## Searching films that contain mercury for a chosen electron affinity

There are 11 films that contain mercury to choose from, and the one wanted has an electron affinity of 4.462 eV, to within 0.050 eV. Its electron affinity is found by calculations with r2SCAN in VASP, done for one candidate after another.

From previous calculations, the band gap is known for all of the candidates. These values are collected in the table.

```
candidate	crystal structure	film	band gap (eV)
Zn2HgTe3(11-20)	P3m1	8.8 Å	1.604
HgSe(10-10)	P3_121	13.5 Å	1.349
KHgS(001)	C2/m	21.3 Å	1.312
HgP4(010)	P2_1/c	7.8 Å	0.635
ZnHgSeS(11-20)	R3m	8.1 Å	1.549
Hg2TeS(11-20)	R3m	6.6 Å	1.006
Zn4HgTe5(11-20)	R3m	4.4 Å	2.258
Cd2HgS3(11-20)	P3m1	6.2 Å	1.742
CdHgTeSe(11-20)	P3m1	4.6 Å	2.067
CdHg4Te5(100)	I-4m2	4.6 Å	1.599
Mg4HgTe5(100)	I-4	20.4 Å	1.871
```

For films that contain mercury, previous calculations suggest that a larger band gap usually goes together with a smaller value of the electron affinity. The search made use of this trend. The search starts with Mg4HgTe5(100), which gives 3.914 eV. The result lies below the target, so ZnHgSeS(11-20) is tried next, as its band gap is smaller (1.549 eV). It gives 4.363 eV. The value is too low. The next choice is therefore KHgS(001), which has a smaller band gap of 1.312 eV, and its result is 1.871 eV. With KHgS(001), the value moved away from the target instead of closer, which shows that the band gap does not decide everything. The search therefore continues. Since the result is below the target, a crystal with a smaller band gap is chosen next. This is HgP4(010), whose band gap is 0.635 eV, and it gives 4.448 eV. HgP4(010) meets the target with 4.448 eV, after four runs.